## Determination of the biaxial strain in the (100) plane that yields a prescribed band gap in In3AsP2 (I-4m2)

Calculations with r2SCAN in VASP 6.6.1 are used to find the biaxial strain in the (100) plane for which In3AsP2 (I-4m2) attains a band gap of 0.56 eV, to within 0.01 eV. The settings considered here are restricted to -1.6, -0.8, 0, +0.8 and +1.6 %.

The search is begun at 0 %, where 0.68 eV is found. As the value lies above the target and one run alone does not indicate the trend, +1.6 % is tried next, giving 0.44 eV. A straight line through the last two runs reaches the target at about +0.80 %. The nearest available setting, +0.8 %, gives 0.56 eV. This lies within the tolerance, and the search was concluded after three runs.